This section seeks, among 12 crystals of space group Immm that contain oxygen, one whose volume per atom is 13.45 Å³ within 0.30 Å³. Each candidate is calculated in turn with LAK in VASP.

For all candidates, the known mean atomic mass is given in the following table.

<table>
<tr><th>candidate</th><th>mean atomic mass (u)</th></tr>
<tr><td>Si2GeSnO8</td><td>31.29</td></tr>
<tr><td>ZrHfSi2O8</td><td>37.82</td></tr>
<tr><td>HfSiSn2O8</td><td>47.67</td></tr>
<tr><td>HfSi2GeO8</td><td>36.27</td></tr>
<tr><td>HfSiGe2O8</td><td>39.99</td></tr>
<tr><td>HfSi2SnO8</td><td>40.11</td></tr>
<tr><td>Sr2PdO3</td><td>54.94</td></tr>
<tr><td>HfTiSi2O8</td><td>34.21</td></tr>
<tr><td>CuBiO2</td><td>76.13</td></tr>
<tr><td>Zr2NbO6</td><td>41.26</td></tr>
<tr><td>Si3SnO8</td><td>27.58</td></tr>
<tr><td>Hf3SiO8</td><td>57.63</td></tr>
</table>

Among crystals of space group Immm that contain oxygen, a higher mean atomic mass has mostly gone with a larger volume per atom in earlier results, and the choice of candidates follows this.

1. The first candidate is Sr2PdO3, with a volume per atom of 15.66 Å³.
2. Since the value is too high, a crystal with a lower mean atomic mass is chosen next. This is Zr2NbO6, with 41.26 u, and it gives 11.17 Å³.
3. According to a linear estimate from the last two results, the target lies at a mean atomic mass of about 48.21 u. Among those left, HfSiSn2O8 is nearest (47.67 u) and gives 11.27 Å³.

Taken together, the three runs narrow the expected mean atomic mass of the wanted crystal to the range between 47.67 u and 54.94 u, with 13.45 Å³ as the aim. None of the candidates not yet tried lies in that range, so the search stops here. The closest value obtained was 11.27 Å³, for HfSiSn2O8.